**TiO2 (Pnma): setting the band gap through the choice of thickness of a film with (010) faces**

To find the thickness of a film with (010) faces at which TiO2 (Pnma) has a band gap of 3.7 eV (within 0.1 eV), I ran a series of RPBE+U calculations in VASP. The geometries used here come from an earlier relaxation with LDA. No settings other than 3.7, 5.5, 7.4 and 9.2 Å can be used for the runs.

At 7.4 Å, the calculation gives 4.0 eV. Because the result is too high and the trend is not yet known, I ran a second calculation at 5.5 Å. The result was 4.1 eV. The direction was wrong, so I tried 9.2 Å on the other side instead, which gave 3.7 eV. With the result inside the tolerance, the search stops at this point.

The table that follows lists each of the runs described above, in the order in which they were carried out.

| thickness (Å) | band gap (eV) |
|---|---|
| 7.4 | 4.0 |
| 5.5 | 4.1 |
| 9.2 | 3.7 |